Which thickness of a film with (001) faces gives NiSi (P2_13) a surface energy of 0.99 J/m², within 0.01 J/m²? We answer this with PET-MAD-S 1.6 calculations in UPET. We restrict the search to 4.5, 6.7, 8.9 and 11.2 Å, since these are the only settings at which a run is possible.

Our first setting is 8.9 Å. It gives 0.95 J/m². The value lies below the target. A single run gives no direction, so we add a second run at 4.5 Å, which gives 1.11 J/m². We now know the target falls between 4.5 Å and 8.9 Å. At 6.7 Å we obtain 0.99 J/m². We are now within the tolerance, so no further run is needed. The search takes three runs in total.